### A target density among crystals of space group Im-3m

This search goes through 10 crystals of space group Im-3m for a density of 2.975 g/cm³, within 0.200 g/cm³. PBE calculations in VASP 6.6.1 treat one candidate at a time. Known mean atomic mass of the candidates:

| candidate | mean atomic mass (u) |
|---|---|
| Al4Cu | 34 |
| ZrH3 | 24 |
| Mg4CdS3 | 38 |
| Si3C4 | 19 |
| Si4F | 26 |
| CdF4 | 38 |
| Al4Ir | 60 |
| PtSb4 | 136 |
| TaAl4 | 58 |
| B5Bi3 | 85 |

Among crystals of space group Im-3m, a higher mean atomic mass has mostly gone with a higher density in earlier results. The choice follows this trend. Mg4CdS3 comes first. Its density is 3.323 g/cm³. Too high. Next comes Al4Cu, with a lower mean atomic mass of 34 u. Result: 3.087 g/cm³. A match. Search finished after two runs.